Find the pressure at which Al3Cu2Ir (Fmm2) has a lattice parameter a of 4.5776 Å, within 0.0020 Å. The runs use PET-MAD-S 1.6 in UPET 0.3.1. The search is restricted to 0, 1.5, 3 and 6 GPa, since no other settings can be run.

Run 1, at 0 GPa, gives 4.6036 Å. Because pressure usually shortens the lattice parameters, a result that is too high calls for 1.5 GPa next. It gives 4.5903 Å. By a straight line through the last two runs, the target lies at about 2.9 GPa. Running 3 GPa, the closest available, yields 4.5777 Å. This lies within the tolerance, so the search ends after three runs.